# Formation energy across crystals that contain barium: looking for a match

Target: a formation energy of -2.2077 eV/atom, within 0.0700 eV/atom, among 9 crystals that contain barium. Calculations are WC in SIESTA, one candidate per run. I collected the volume per atom of the candidates from earlier calculations:

```
candidate   structure  volume per atom (Å³)
BaSrZr2O6        Cmmm                  14.3
Ba3Ti2SnO9       Cmmm                  13.1
Ba2ZrSnO6       Fm-3m                  14.5
BaSbClO2         Cmcm                  20.6
BaSr2Ti3O9       Cmmm                  12.1
BaSrSi4          P2/m                  24.0
BaCaTi2O6        Amm2                  12.4
Ba2PdPbO4      I4/mmm                  17.3
BaTiO3           Amm2                  12.8
```

Among crystals that contain barium, a larger volume per atom has mostly gone with a higher formation energy in earlier results, so I let that guide the choice.

1. First run: BaSrZr2O6, with a formation energy of -3.5779 eV/atom.
2. To bring the value up I chose BaSbClO2, whose volume per atom of 20.6 Å³ is larger. Its result is -2.2121 eV/atom.

That matches -2.2077 eV/atom within tolerance, so I have my crystal.